At which biaxial strain in the (10-10) plane does the mean nearest-neighbour distance of CuScO2 (P6_3/mmc) come to 1.921 Å, within 0.003 Å? Calculations with r2SCAN, carried out in the unnamed code, are used to answer this. Only the settings -2.4, -1.2, 0, +1.2 and +2.4 % are available for the runs.

The first run, at 0 %, gives 1.895 Å. It is known that stretching a crystal usually moves its atoms apart. As the value so far is too low, the next setting lies on the side this indicates, and the run at +1.2 % gives 1.908 Å. A straight line through the last two runs reaches the target at about +2.4 %. The nearest available setting is +2.4 %, which gives 1.921 Å. This result is acceptable within the tolerance, which ends the search.